# Which of the crystals of space group Cmmm has the wanted degree of spin polarisation near the Fermi level

Which of 10 crystals of space group Cmmm has a degree of spin polarisation near the Fermi level of 25.09 %, within 2.00 %? Candidates are calculated one by one with optB88-vdW in SIESTA. Before these calculations, all structures had been relaxed with PBE. The mean atomic mass is already known for every candidate:

| candidate | mean atomic mass (u) |
|---|---|
| Mn2Ni2N | 48.25 |
| TiVO4 | 27.13 |
| Fe7Co | 56.23 |
| Fe7Pt | 73.25 |
| Fe7Pd | 62.17 |
| FeRu | 78.46 |
| MnRu | 78.00 |
| CoRu | 80.00 |
| Fe7Ni | 56.20 |
| MnFe7 | 55.73 |

The choice rests on earlier results for crystals of space group Cmmm. There, the degree of spin polarisation near the Fermi level is mostly lower where the mean atomic mass is higher.

Fe7Pd comes first, with a degree of spin polarisation near the Fermi level of 4.90 %. To bring the value up, the next candidate has a lower mean atomic mass: Mn2Ni2N (48.25 u). It returns 26.28 %. Done in two runs: this crystal is the one that was looked for.